Dependence of the density of SnO2 (Fd-3m) on the strain along [110] under uniaxial stress

Calculations with PBEsol, performed in Quantum ESPRESSO, are used to find the strain along [110] under uniaxial stress at which SnO2 (Fd-3m) has a density of 5.68 g/cm³, allowing a deviation of 0.01 g/cm³. Calculations are available only at the settings -3.6, -2.4, -1.2 and 0 %.

The search begins at 0 %, where the result is 5.57 g/cm³.

At this stage the value was too low. It is known that stretching a crystal usually lowers its density. The search therefore turned to -2.4 %, and the result was 5.64 g/cm³.

A straight line fitted to the previous two runs crosses the target at about -3.8 %. The next calculation uses the closest available setting, -3.6 %, and yields 5.68 g/cm³.

Since this value is within the tolerance of the target value, no further runs are needed.